Which of 11 crystals of four elements has a longitudinal speed of sound of 6.89 km/s, within 0.20 km/s? I calculate the longitudinal speed of sound with MACE-MPA-0+D3(BJ) in MACE 0.3.16, one candidate at a time. The volume per atom of each candidate is known from earlier calculations and is listed below.

| candidate | volume per atom (Å³) |
|---|---|
| YSc2Al2N5 (R3m) | 10.6 |
| MgCd2HgTe4 (Cm) | 34.7 |
| Sr3HfGeO7 (I4mm) | 13.6 |
| Zn3Cd2Se2S3 (R3m) | 23.0 |
| Mg3ZnGe2O8 (P-3m1) | 11.1 |
| ZrHfN2O (Cm) | 12.0 |
| BaCaTi2O6 (Fm-3m) | 12.2 |
| Al4SbAsP2 (P-42m) | 22.6 |
| HfGe2SnO8 (Cmm2) | 10.9 |
| Si2GeSnO8 (Immm) | 9.4 |
| Sr2LuFeO6 (Fm-3m) | 13.0 |

For crystals of four elements, a larger volume per atom has mostly gone with a lower longitudinal speed of sound in earlier results, and this guided my choice. The first candidate is Zn3Cd2Se2S3, with a longitudinal speed of sound of 4.31 km/s. Too low, so next comes ZrHfN2O with a smaller volume per atom of 12.0 Å³, giving 5.97 km/s. That is too low, so I take a crystal with a smaller volume per atom next: Si2GeSnO8, with 9.4 Å³. It gives 8.88 km/s. A linear estimate from the last two results points to a volume per atom near 11.2 Å³. The closest remaining candidate is Mg3ZnGe2O8, at 11.1 Å³, which gives 6.39 km/s. A straight line through the last two results puts the target at a volume per atom of about 10.8 Å³. Of the remaining candidates, HfGe2SnO8 comes nearest (10.9 Å³), and it gives 6.78 km/s. It matches the target of 6.89 km/s, so the search ends with this crystal.